# Crystals of three elements: matching a target formation energy

Among 9 crystals of three elements, one with a formation energy of −0.777 eV/atom is sought. The tolerance is 0.070 eV/atom. Candidates are calculated one after the other with MACE-MPA-0 in MACE 0.3.16.

For each candidate, the mean nearest-neighbour distance is known from previous calculations. The table collects these values.

| candidate | structure | mean nearest-neighbour distance (Å) |
|---|---|---|
| HfTiSi4 | Amm2 | 2.53 |
| CuAgSn2 | Pmm2 | 2.83 |
| NiPd3Ge4 | Cc | 2.48 |
| Ga6AsN5 | P3m1 | 2.01 |
| Hf3NbO8 | C2/m | 2.08 |
| MgZn5S6 | R3 | 2.37 |
| Mg3Zn5O8 | P3m1 | 2.00 |
| TiIrAs | half-Heusler | 2.58 |
| LiGa2Ni | Heusler | 2.56 |

Among crystals of three elements, a larger mean nearest-neighbour distance mostly goes with a higher formation energy. Earlier results show this. The choice of candidate follows from it.

First candidate: Hf3NbO8. The calculation gives −3.417 eV/atom.

Too low. The next pick is CuAgSn2, whose mean nearest-neighbour distance is larger, at 2.83 Å. The result is 0.130 eV/atom.

Drawn straight through the last two results, the line meets the target near 2.64 Å in mean nearest-neighbour distance. TiIrAs comes nearest of the rest, at 2.58 Å. The value is −0.732 eV/atom.

This is the crystal sought. The search is complete.